### Finding the biaxial strain in the (100) plane that gives Sr2TiSnO6 (I4/m) the wanted band gap

For Sr2TiSnO6 (I4/m), we want the biaxial strain in the (100) plane at which its band gap equals 3.18 eV within 0.01 eV. Runs with LDA in SIESTA 5.4.2 settle this. Only the settings -1.5, -1, -0.5 and 0 % were available for the calculations.

At −1 %, the first calculation gives 3.13 eV. The result falls short of the target, and one run gives no direction, so the next run is at −1.5 %. It gives 3.17 eV. The result is within the tolerance, so the search is complete after two runs in total.